Our question: at what pressure does the lattice parameter a of HfTiO4 (I-4m2) reach 3.825 Å, within 0.002 Å? We answer it with PET-OMAD-S calculations in UPET. Runs are possible at 0, 3, 6 and 12 GPa, and at no other setting.

We begin with a run at 0 GPa. It returns 3.867 Å. So far the value is too high. Since pressure usually shortens the lattice parameters, the search moves to 3 GPa. That run gives 3.855 Å. A linear estimate from the last two runs puts the target near 10.5 GPa. We take the closest setting we have, 12 GPa. The result is 3.825 Å. This is within the tolerance, and the search ends. In total we made three runs.